To identify which of 8 crystals that contain beryllium reaches an elastic constant C11 of 165.54 GPa, within 4.00 GPa, the candidates are calculated in turn with PET-OMat-S in UPET.

Earlier calculations give the following values of the volume per atom for the candidates.

```
candidate         volume per atom (Å³)
Be4CdSe5 (I-4m2)                 19.48
ZnBe3Se4 (P-43m)                 18.86
LiBeP (P4/nmm)                   13.00
LiBeSb (P4/nmm)                  17.97
BeAg2SnSe4 (I-4)                 25.15
LiBeBi (P4/nmm)                  19.03
LiBeAs (P4/nmm)                  14.48
BeCdHgSe3 (P3m1)                 25.72
```

For crystals that contain beryllium, a larger volume per atom has mostly been found together with a lower elastic constant C11. The next candidate is chosen on this basis.

1. The first candidate is BeAg2SnSe4, for which an elastic constant C11 of 68.04 GPa is obtained.
2. As the value is too low, LiBeP is calculated next, its volume per atom being smaller at 13.00 Å³. The result is 165.15 GPa.

This crystal matches the target of 165.54 GPa, and the search is stopped.